The following question is considered: at which biaxial strain in the (0001) plane is a mean nearest-neighbour distance of 2.402 Å obtained for NbMoS4 (P-6m2), within 0.001 Å? It is answered by calculations with LDA in GPAW. The settings open to calculation are restricted to -1.2, 0, +1.2 and +2.4 %.

The starting point is 0 %, for which 2.410 Å is found. Because the current result is too high and stretching a crystal usually moves its atoms apart, the search proceeds to -1.2 %. The value found there is 2.402 Å. This is within the tolerance, and the search ends.